For Sc2O3 (P-3m1), we need the thickness of a film with (0001) faces at which its band gap comes to 3.967 eV within 0.020 eV. We find it with PBEsol runs in the unnamed plane-wave code. We can run at 5.5, 11.1, 16.6 and 22.2 Å only.

Starting at 16.6 Å, the calculation yields 3.698 eV.

Too low so far. To find the right direction, a second run at 5.5 Å is made, giving 3.965 eV. Since this falls within the tolerance, no further run is needed.